Picking a crystal by band gap among crystals of space group Pmm2 that contain oxygen

The goal is a band gap of 2.093 eV, within 0.070 eV. There are 9 crystals of space group Pmm2 that contain oxygen to choose from, and each is calculated with r2SCAN in the unnamed plane-wave code only when needed. Known from earlier calculations, the formation energy of each candidate is given in the following table.

<table>
<tr><th>candidate</th><th>formation energy (eV/atom)</th></tr>
<tr><td>ZrHf2SiO8</td><td>-3.20</td></tr>
<tr><td>SrCaTiSnO6</td><td>-2.91</td></tr>
<tr><td>HfPbBi2O6</td><td>-1.79</td></tr>
<tr><td>SrHf2PbO6</td><td>-3.19</td></tr>
<tr><td>BaSrZrTiO6</td><td>-3.49</td></tr>
<tr><td>ZrTi2Pb3O9</td><td>-2.59</td></tr>
<tr><td>BaSrHf2O6</td><td>-3.64</td></tr>
<tr><td>ZrSiGe2O6</td><td>-2.15</td></tr>
<tr><td>TiSnPb2O6</td><td>-2.05</td></tr>
</table>

The choice is guided by earlier results for crystals of space group Pmm2 that contain oxygen, where a smaller band gap is mostly found together with a higher formation energy.

Starting with ZrTi2Pb3O9, the result is 2.465 eV.

The result is too high, so the search moves to a higher formation energy. For ZrSiGe2O6, with -2.15 eV/atom, the value is 2.059 eV.

Since the result lies within the tolerance, the search is over and this crystal is the one sought.